Among 11 crystals of space group Fm-3m, we seek one whose density of states near the Fermi level is 1.118 states/eV per atom within 0.030 states/eV per atom, calculating candidates one by one with LAK in VASP.

The table below lists the mean nearest-neighbour distance of each candidate, taken from calculations carried out previously.

```
candidate  mean nearest-neighbour distance (Å)
SrCaRu2O6                                 2.15
Y6Al2C                                    2.64
Sr2HfFeO6                                 2.09
Sr2FeSnO6                                 2.13
Y6Al2N                                    2.61
Y6Al2O                                    2.62
TiNbCl6                                   2.42
Si3Sn                                     2.84
Pt7Sn                                     2.86
Ni3Sn                                     2.58
AlCu3                                     2.54
```

Which candidate to try is decided with reference to crystals of space group Fm-3m, for which earlier work shows that a larger mean nearest-neighbour distance is mostly accompanied by a higher density of states near the Fermi level. For Si3Sn, the first crystal calculated, the density of states near the Fermi level is 0.488 states/eV per atom. Being too low, the result points towards a larger mean nearest-neighbour distance. The choice falls on Pt7Sn (2.86 Å), which gives 1.135 states/eV per atom. The target of 1.118 states/eV per atom is reached by Pt7Sn, at 1.135 states/eV per atom, after two runs in all.